# Controlling the isotopically pure lattice thermal conductivity at 300 K of CaZn2P2 (P-3m1) with the biaxial strain in the (0001) plane: a worked exercise

The task is to find the biaxial strain in the (0001) plane that brings the isotopically pure lattice thermal conductivity at 300 K of CaZn2P2 (P-3m1) to 6.18 W/(m K), within 0.10 W/(m K). Each run is a calculation with PET-OMat-S in UPET 0.3.1. The calculations are limited to the settings -3, -1.5, 0, +1.5 and +3 %.

Step 1: run at 0 %. The value is 5.12 W/(m K). That is too low. A single point does not show the trend. A run at +3 % gives 3.87 W/(m K). The linear estimate is -2.5 %. Of the available settings, -3 % is nearest. It yields 6.22 W/(m K). The tolerance is met. The search took three runs.

The table that follows repeats each run described above. The runs are given in the order in which they were made.

```
strain (%)  lattice thermal conductivity at 300 K, single isotopes (W/(m K))
0                                                                       5.12
3                                                                       3.87
-3                                                                      6.22
```